**A crystal with the wanted Debye temperature among crystals of the Cu3Au type that contain tin**

The task is to find, among 8 crystals of the Cu3Au type that contain tin, one with a Debye temperature of 333.9 K within 7.0 K. The Debye temperature is calculated with PET-MAD-S 1.6 in UPET 0.3.1, candidate by candidate.

Each candidate's mean atomic mass is known beforehand:

```
candidate  mean atomic mass (u)
NaSn3                      94.8
YSn3                      111.3
Pt3Sn                     176.0
Pd3Sn                     109.5
AuSn3                     138.3
Mg3Sn                      47.9
AgSn3                     116.0
LaSn3                     123.8
```

Earlier results show that for crystals of the Cu3Au type that contain tin the mean atomic mass and the Debye temperature mostly move in opposite directions: a higher mean atomic mass, a lower Debye temperature. The choice follows this rule.

Run 1, NaSn3: 185.6 K. Below target. The next candidate, Mg3Sn, has a lower mean atomic mass of 47.9 u and gives 331.8 K. With the target, 333.9 K, met, this is the crystal sought. The search ends after two runs.